## Searching crystals of four elements for a target minimum optical phonon frequency

Using PET-OMat-S in UPET, we calculate the minimum optical phonon frequency of 10 crystals of four elements one at a time until we find one that reaches 85.51 cm⁻¹ within 5.00 cm⁻¹. Earlier calculations provide the bulk modulus for each of the candidates, and we collect these values in the table that follows.

| candidate | structure | bulk modulus (GPa) |
|---|---|---|
| Mg3Hg2Se3S2 | R3m | 46.39 |
| Co6Pd2Si7Ge | Pm | 171.65 |
| Ti2VCN2 | P-3m1 | 271.26 |
| Ir2RuWO8 | Cmmm | 252.33 |
| LaZnFeO4 | R3m | 125.40 |
| GaIn2SbAs2 | I-4m2 | 46.78 |
| MnPtSiGe | P2_1 | 124.62 |
| Fe2Ni8PdPt | P2/m | 170.98 |
| LiZnAsO4 | I-4 | 54.36 |
| ZrHfMo4N6 | R3 | 290.81 |

Within crystals of four elements, earlier results show that a higher minimum optical phonon frequency is mostly found together with a higher bulk modulus, and we let this guide the choice.

We start with Co6Pd2Si7Ge, whose minimum optical phonon frequency comes out as 111.59 cm⁻¹.

This is too high, so a crystal with a lower bulk modulus is chosen next: MnPtSiGe, with a bulk modulus of 124.62 GPa. It gives 84.79 cm⁻¹.

The result lies close enough to the target of 85.51 cm⁻¹, and this crystal is therefore the one sought.